## The maximum zone-centre phonon frequency without LO shift of crystals of space group P-6m2: a targeted search

Which of 12 crystals of space group P-6m2 has a maximum zone-centre phonon frequency without LO shift of 774.2 cm⁻¹, within 20.0 cm⁻¹? The maximum zone-centre phonon frequency without LO shift was calculated for one candidate at a time with LDA in VASP 6.6.1. The following table lists the volume per atom of each candidate, taken from earlier calculations.

```
candidate  volume per atom (Å³)
Mg2IBr3                    31.2
CsBa2PBr2                  36.7
Ga2CO                      11.3
Sc2AlGaO6                  10.4
Lu2ScGaS6                  21.7
Au3Sn                      18.4
In2CO                      14.9
ZrTaN2                     10.9
Na3ICl2                    24.2
CsBa2PI2                   40.5
CsBa2PCl2                  34.1
WMoSe4                     19.6
```

The selection is guided by earlier results for crystals of space group P-6m2: in these, a larger volume per atom mostly goes with a lower maximum zone-centre phonon frequency without LO shift.

A first calculation on CsBa2PCl2 yields 250.0 cm⁻¹. To raise the result, a candidate with a smaller volume per atom is needed. Sc2AlGaO6, at 10.4 Å³, gives 763.6 cm⁻¹. Since the value is within the tolerance, this crystal is identified as the one sought, and no further candidates need to be examined.